# Choice of biaxial strain in the (001) plane for a target density of MgSiO3 (Cmcm)

We search for the biaxial strain in the (001) plane that brings the density of MgSiO3 (Cmcm) to 4.172 g/cm³, within 0.010 g/cm³, using PBEsol calculations in GPAW. The available settings are limited to -3, -2, -1 and 0 %.

A first run at 0 % gives 4.043 g/cm³. The value so far is too low. Since stretching a crystal usually lowers its density, the next setting is -1 %, which gives 4.109 g/cm³.

A linear estimate from the last two runs gives about -2.0 %. The closest setting available is -2 %, which yields 4.175 g/cm³. With the target of 4.172 g/cm³ met within tolerance, no further run is needed. The search took three runs.